Problem: at which biaxial strain in the (0001) plane does the volume per atom of La2O3 (P-3m1) reach 15.66 Å³, to within 0.02 Å³? We answer this with PBEsol calculations in VASP 6.6.1. Keep in mind that calculations are available only at -3, -2, -1 and 0 %, so the answer has to be one of these settings.

The calculation at -1 % comes out at 15.82 Å³.

So far the result is too high. Recall that stretching a crystal usually gives it more volume. Following that, we try -3 % next and obtain 15.58 Å³.

A straight line through the last two runs reaches the target at about -2.3 %. The nearest available setting is -2 %, which gives 15.70 Å³.

Between -3 % and -2 % there is no further setting to try, and neither of them is within the tolerance of the target, which lies between their results. The best we can report is -2 %, giving 15.70 Å³. If we draw a straight line between the two results, it crosses 15.66 Å³ near -2.3 %.